Let's find which of 8 single layers reaches an ionisation energy of 6.71 eV, within 0.07 eV. The ionisation energy of each candidate comes from r2SCAN in VASP, one at a time. One thing to keep in mind: the structures were relaxed beforehand with a different method, PBE+D3(BJ).

We can start from what earlier calculations tell us, namely the band gap of each candidate:

\begin{tabular}{lr}
\hline
candidate & band gap (eV) \\
\hline
VCl3 & 0.561 \\
Y2Se3 & 2.410 \\
W5Se4S6 & 1.940 \\
Bi2Sb4Te6Se3 & 1.000 \\
HfSn2S6 & 1.368 \\
PtTe2 & 0.805 \\
Hf3TiS8 & 0.963 \\
ZrNCl & 2.196 \\
\hline
\end{tabular}

Among single layers, a larger band gap has mostly gone with a higher ionisation energy in earlier results, so we can use the band gap as a guide.

So we try Bi2Sb4Te6Se3 first, and the ionisation energy is 5.23 eV. The result is below the target, so we pick a crystal with a larger band gap, namely Y2Se3 at 2.410 eV, and get 7.07 eV. A straight line through the last two results puts the target at a band gap of about 2.134 eV. Of the crystals left, ZrNCl comes nearest with 2.196 eV, and it gives 6.94 eV. Using a straight line through the two latest results, we'd want a band gap of about 1.817 eV. Among those left, W5Se4S6 is nearest at 1.940 eV, and its result is 5.58 eV. We've now done four runs, and it's worth stepping back. The pattern in the results, together with the search rule, points to a band gap between 1.940 eV and 2.196 eV. When we check the candidates we haven't run yet, none of them has a value there. So we stop here without a match, and the closest result remains 6.94 eV for ZrNCl.